Which of the crystals that contain molybdenum has the density we want

The goal: among 11 crystals that contain molybdenum, find a density of 4.2 g/cm³. Within 0.2 g/cm³ is fine. The density comes from PBE, run in VASP, candidate by candidate. The table lists the mean atomic mass for each candidate. We have those numbers already.

| candidate | mean atomic mass (u) |
|---|---|
| MoBr6 (C2/m) | 82 |
| Mo3H (Pm-3n) | 72 |
| Na3Mo (Cu3Au type) | 41 |
| MoSi2 (Cmmm) | 51 |
| GaMo (R-3m) | 83 |
| MoP (rock salt) | 63 |
| Cu3Mo2 (P-3m1) | 77 |
| V3NiMo (Pm-3m) | 61 |
| Mo3Si (P-6m2) | 79 |
| Ru2Mo (P-3m1) | 99 |
| NbMo3Te8 (P-6m2) | 117 |

Earlier results on crystals that contain molybdenum tell us something. Mean atomic masses and densities mostly rise together there. A higher mean atomic mass points to a higher density. That guides the search. Let's begin with NbMo3Te8. We get 7.1 g/cm³. Above target. Next is Ru2Mo, whose mean atomic mass is lower, at 99 u. We get 11.4 g/cm³. The result for Ru2Mo moved away from the target. That goes against the rule of thumb. So the mean atomic mass isn't all that counts. We keep going. Since the value lies above the target, the search moves to a lower mean atomic mass and takes Na3Mo (41 u), which yields 2.8 g/cm³. From the last two points, a straight line gives a mean atomic mass of roughly 50 u. MoSi2 is closest among the rest, at 51 u. We get 4.4 g/cm³. This crystal fits. The search ends here.